# Selection of a crystal by minimum direct gap among crystals of four elements

This section searches 11 crystals of four elements for a minimum direct gap of 1.049 eV, within 0.100 eV. Calculations are done individually with Quantum ESPRESSO, using PBE. Values of mean nearest-neighbour distance for each candidate, from earlier calculations, are listed below.

| candidate | mean nearest-neighbour distance (Å) |
|---|---|
| Mg2ZrHfO6 (P4/mmm) | 2.2138 |
| MgZnCd2Te4 (I-4) | 2.7498 |
| NaLaHf2O6 (Fm-3m) | 2.2243 |
| SrTi2PbO6 (Amm2) | 1.9901 |
| AlGaIn2P4 (P3m1) | 2.4481 |
| Y2SiGeO7 (Pm) | 1.7851 |
| LuYAl2O6 (R32) | 1.9597 |
| ZrHfGe2O6 (P4/mmm) | 2.2270 |
| Ba2ScTaS6 (R-3) | 2.5979 |
| Sr6BiSbN2 (Fm-3m) | 2.8297 |
| LaScAl2O6 (Imm2) | 1.9744 |

Earlier results for crystals of four elements show that those with a larger mean nearest-neighbour distance mostly have a smaller minimum direct gap. This guides the choice of candidates.

Sr6BiSbN2 is calculated first and gives 0.305 eV. The result falls short of the target. The next candidate has a smaller mean nearest-neighbour distance: MgZnCd2Te4 (2.7498 Å), which gives 1.092 eV. This is the required crystal. The search is complete after two runs.